Solution: choosing the pressure that gives In2Se2S (P3m1) its wanted mean nearest-neighbour distance

Question: which pressure gives In2Se2S (P3m1) a mean nearest-neighbour distance of 2.6577 Å, within 0.0020 Å? It is answered by runs with PBE+D4 in CP2K 2026.2. Runs can be done only at 0, 1.5, 3 and 6 GPa.

At 0 GPa, the first run gives 2.6721 Å.

Next step: 1.5 GPa, chosen because the value is too high and pressure usually brings the atoms closer together. This run gives 2.6582 Å.

That result is close enough to the target of 2.6577 Å, and the search stops after two runs.